To identify, among 12 crystals that contain antimony, a crystal with a mean nearest-neighbour distance of 2.5449 Å to within 0.0400 Å, PBEsol calculations in Quantum ESPRESSO are carried out for one candidate after another.

Each candidate's mean atomic mass is known from the outset and appears in the table that follows.

| candidate | structure | mean atomic mass (u) |
|---|---|---|
| NiSb | zinc blende | 90.23 |
| AlIn5SbAs5 | Pm | 91.45 |
| Bi3SbTe4Se2 | Cm | 141.70 |
| InSb | P4/nmm | 118.29 |
| AlBSbN | R3m | 43.39 |
| MgAgSb | half-Heusler | 84.64 |
| Al3InSb2As2 | Fmm2 | 73.64 |
| In4Sb3As | P-43m | 112.44 |
| Al6SbAs3P2 | Cm | 47.53 |
| AlGaInSb3 | Imm2 | 96.13 |
| Al3InSb4 | Pm-3m | 85.35 |
| B5SbAs2P2 | I-4m2 | 38.76 |

For crystals that contain antimony, previous results indicate that the mean nearest-neighbour distance tends to be larger when the mean atomic mass is higher. This tendency informs which candidate is tried.

We begin with AlGaInSb3, which gives 2.6871 Å. Being too high, the result points towards a lower mean atomic mass. The choice falls on MgAgSb (84.64 u), which gives 2.8030 Å. Contrary to the rule of thumb, MgAgSb has moved away from the target, and so the mean atomic mass cannot be the only factor. We carry on with the remaining candidates. As the result exceeds the target, the next candidate should have a lower mean atomic mass. Al3InSb2As2, with 73.64 u, yields 2.5484 Å. This is the crystal that was looked for, and no further candidates need be examined.